## Searching crystals of two elements for a target mean nearest-neighbour distance

Among 8 crystals of two elements, we look for one with a mean nearest-neighbour distance of 2.568 Å within 0.020 Å, calculating the mean nearest-neighbour distance with OFR2 in VASP for one candidate at a time. For all candidates, the mean atomic mass is known in advance, as the following table shows.

| candidate | mean atomic mass (u) |
|---|---|
| GaAs (rock salt) | 72 |
| Al2O3 (R-3c) | 20 |
| AlP (zinc blende) | 29 |
| Pt3Ru (Cu3Au type) | 172 |
| SrO (rock salt) | 52 |
| WAs2 (Pa-3) | 111 |
| AlP (NiAs type) | 29 |
| BiTe (zinc blende) | 168 |

The choice follows a trend from earlier results for crystals of two elements: where the mean atomic mass is higher, the mean nearest-neighbour distance is mostly larger as well.

1. For the first candidate, AlP (NiAs type), the calculation yields 2.519 Å.
2. Since the result is too low, the next candidate has a higher mean atomic mass. We choose SrO (52 u) and obtain 2.569 Å.

With this value within the tolerance, the search has found its crystal after two runs.